Target: effective electron mass equal to 0.143 mₑ within 0.010 mₑ, among 14 crystals that contain cadmium. Method PBE, code VASP, one candidate per run. Earlier calculations give the following band gaps for the candidates:

| candidate | structure | band gap (eV) |
|---|---|---|
| Zn2Cd2TeSe2S | Pmm2 | 0.56 |
| BeCdSi2P4 | I-4 | 1.37 |
| Zn6CdO7 | C2/m | 0.40 |
| Mg3Zn2CdS6 | P3m1 | 1.91 |
| MgCdW2O8 | P2 | 3.09 |
| ZnCdSnO4 | Pmc2_1 | 0.54 |
| Li4Zn3CdP4 | P-43m | 1.23 |
| ZnCdTe2 | Pmm2 | 0.73 |
| Cd5Te3Se2 | Cm | 0.39 |
| Cd2SeS | Pmn2_1 | 0.66 |
| MgZnCdHgSe4 | Aem2 | 0.62 |
| Mg3CdTe2Se2 | Cmm2 | 1.51 |
| Zn4CdSe5 | I-4m2 | 0.93 |
| Zn3CdS4 | P3m1 | 1.50 |

Previous results for crystals that contain cadmium say that a larger band gap mostly means a larger effective electron mass, at least within this group. The search relies on that.

1. The first run, for Zn3CdS4, gives 0.156 mₑ.
2. That is above target. Next is BeCdSi2P4, with a smaller band gap of 1.37 eV. Result: 0.354 mₑ.
3. For BeCdSi2P4 the value moved away from the target. The tendency with band gap does not hold here. Since the value is too high, a smaller band gap is needed. Li4Zn3CdP4, with 1.23 eV, gives 0.139 mₑ.

That is close enough to 0.143 mₑ to be within the tolerance, so this crystal is the one sought.